We search 10 crystals that contain sodium for a band gap of 10.72 eV within 0.30 eV. The band gap of each candidate is calculated separately with G0W0@PBE in VASP 6.6.1. The structures were not relaxed with the method used here but with r2SCAN. The mean atomic mass is available for all candidates and appears in the following table.

| candidate | structure | mean atomic mass (u) |
|---|---|---|
| NaBiSe2 | R-3m | 97 |
| Na2LaYO4 | C2/m | 42 |
| NaCoO2 | R-3m | 28 |
| Na2ClF | P4/mmm | 25 |
| NaZnCO3F | P-6m2 | 24 |
| Na2Se | antifluorite | 42 |
| NaTaN2 | R-3m | 58 |
| Na3LiCl4 | Pm-3m | 27 |
| Na2Se2S | Cmc2_1 | 47 |
| NaF | rock salt | 21 |

For crystals that contain sodium, earlier results link the mean atomic mass to the band gap. Those with a higher mean atomic mass mostly have a smaller band gap. The search makes use of this trend. For Na3LiCl4, the first candidate, the band gap is 8.16 eV. The value lies below the target. The next choice is NaF, with a lower mean atomic mass of 21 u. It gives 10.88 eV. This value is within the tolerance. The search ends with this crystal, after two runs.